# Adjusting the share of Be replaced by Ru to set the bulk modulus of TiBe (CsCl type)

For TiBe (CsCl type), the aim was to find the share of Be replaced by Ru at which the bulk modulus came to 163.64 GPa, to within 4.00 GPa. This was done by calculations with PET-OMAD-S, using UPET. No settings other than 0, 25, 50, 75 and 100 % could be used for the runs.

At 0 %, the first calculation yielded 127.60 GPa. A value that was too low came from the first run, which had used the outermost setting. This left settings on a single side, and the run with 25 % that came next gave 144.39 GPa.

A straight line through the two most recent runs met the target at roughly 54 %. Since 50 % was the nearest available setting, it was taken next. It gave 161.47 GPa. This lay within the tolerance of the target, and the search ended there after three runs.